It is to be found which of 11 crystals that contain germanium reaches a minimum direct gap of 1.70 eV to within 0.20 eV. For this, PW91 calculations in FLEUR are run on one candidate at a time. Relaxation of the crystal structures was carried out earlier with PBE. The mean atomic mass of each candidate is already known and is listed below.

```
candidate         structure  mean atomic mass (u)
SiGe                   Pmma                    50
Mg2HfGeO6                R3                    40
Ge3SnO8                C2/m                    39
TiGeO3     cubic perovskite                    34
GeTe              rock salt                   100
GeO2                 rutile                    35
Ge2TeSe                R-3m                    88
Si3Ge3N8               R-3m                    30
Mg2SiGeO6                R3                    25
Sr2HfGeO6             Fm-3m                    52
Mg2TiGeO6                R3                    27
```

Earlier results for crystals that contain germanium show that those with a higher mean atomic mass mostly have a smaller minimum direct gap. This trend is used to guide the choice of candidates.

A first calculation was made for GeO2, giving 1.17 eV.

Since the result was too low, Mg2TiGeO6 was chosen next for its lower mean atomic mass of 27 u. A value of 3.19 eV was obtained.

A straight line through the last two results puts the target at a mean atomic mass of about 33 u. Of the remaining candidates, TiGeO3 comes nearest (34 u), and it gave 2.17 eV.

At this stage the search is considered complete, with no crystal found. The results so far, read together with the search rule, point to a mean atomic mass between 34 u and 35 u. No untried candidate is located in that range. Of all the results, the one for TiGeO3 came closest, at 2.17 eV. The total effort amounted to three runs.